Among 8 crystals that contain gallium, the target is a band gap of 3.109 eV to within 0.090 eV. Calculations use HSE06@PBE in GPAW and treat one candidate at a time. Lattice parameters and atomic positions were fixed at the values from an r2SCAN relaxation.

Known values of mean atomic mass for all candidates:

| candidate | structure | mean atomic mass (u) |
|---|---|---|
| AlGa2InAs4 | Cm | 73 |
| RbHf2GaO6 | P4/mmm | 61 |
| AlGa3In2N6 | P3m1 | 46 |
| AlGaIn2P4 | Cm | 56 |
| GaInO3 | C2/m | 47 |
| GaInTl2Se4 | I-42m | 114 |
| AlGa3O6 | R3 | 33 |
| Al5GaSb6 | Pmm2 | 78 |

Earlier results show a trend for crystals that contain gallium. Those whose mean atomic mass is higher mostly have a smaller band gap, and this guides the selection.

Candidate 1, GaInTl2Se4, yields 1.088 eV. To bring the value up, Al5GaSb6 is chosen for its lower mean atomic mass of 78 u. It yields 1.524 eV. The result falls short of the target. Moving to a lower mean atomic mass, we take GaInO3 (47 u), which gives 3.102 eV. This crystal fits the requirement within the tolerance, which completes the search after three runs.